**A target formation energy among crystals that contain phosphorus**

Which of 9 crystals that contain phosphorus has a formation energy of -0.343 eV/atom, within 0.020 eV/atom? We calculated the formation energy for one candidate at a time with LDA in Quantum ESPRESSO 7.5.

Earlier calculations give the volume per atom of each candidate:

| candidate | volume per atom (Å³) |
|---|---|
| BP (zinc blende) | 11.3 |
| Al3SbP2 (P3m1) | 22.6 |
| GaAlP2 (P-4m2) | 19.8 |
| Al2B3P3N2 (Cm) | 11.6 |
| Mo2P2O (R-3m) | 17.3 |
| AlBPN (P3m1) | 11.2 |
| Mg2Ge2SbAs2P (C2) | 24.6 |
| SnP (rock salt) | 20.6 |
| NbP (rock salt) | 15.6 |

Among earlier results for crystals that contain phosphorus, those with a larger volume per atom mostly have a higher formation energy, which guides the choice here.

For NbP, the first candidate, the formation energy is -0.709 eV/atom.

Below the target, hence a larger volume per atom: Al3SbP2, with 22.6 Å³, gives -0.382 eV/atom.

From the last two runs, a linear estimate points to a volume per atom of about 23.4 Å³. Mg2Ge2SbAs2P, with 24.6 Å³, is closest among the rest and yields -0.197 eV/atom.

The closest result was -0.382 eV/atom, obtained for Al3SbP2. That is not close enough, as the results and the guiding rule indicate a volume per atom between 22.6 Å³ and 24.6 Å³, and no candidate left untried lies in that range. The search therefore closes without a result.